Among 10 crystals that contain lead, I searched for one whose longitudinal speed of sound is 3.280 km/s to within 0.060 km/s. Each candidate was calculated separately with PET-MAD-S 1.6 in UPET.

Earlier calculations provide the mean nearest-neighbour distance for all candidates. I list them here.

| candidate | mean nearest-neighbour distance (Å) |
|---|---|
| Cd5Pb3Te8 (Cm) | 2.8791 |
| K2Pb2SbP (P3m1) | 3.0402 |
| Si7Pb9 (Cm) | 2.6474 |
| AuPb4 (Ccce) | 2.9900 |
| CdPbP2 (I-42d) | 2.5846 |
| MgPbTeSe (R3m) | 2.9398 |
| In3Ag3PbSb (Pm) | 2.8302 |
| Pb4CI4 (I4/mmm) | 2.9887 |
| Cs2CdPbCl6 (Fm-3m) | 2.8899 |
| Ca3PbF8 (Pm-3m) | 2.3984 |

Earlier results for crystals that contain lead link the two properties: a larger mean nearest-neighbour distance mostly means a lower longitudinal speed of sound. I pick the candidate accordingly.

I began with In3Ag3PbSb, whose longitudinal speed of sound I calculated as 2.910 km/s. Since the value falls short of the target, I took Si7Pb9, whose mean nearest-neighbour distance is smaller at 2.6474 Å. The result was 3.275 km/s. That matches the target of 3.280 km/s within the tolerance, so this is the crystal I was after.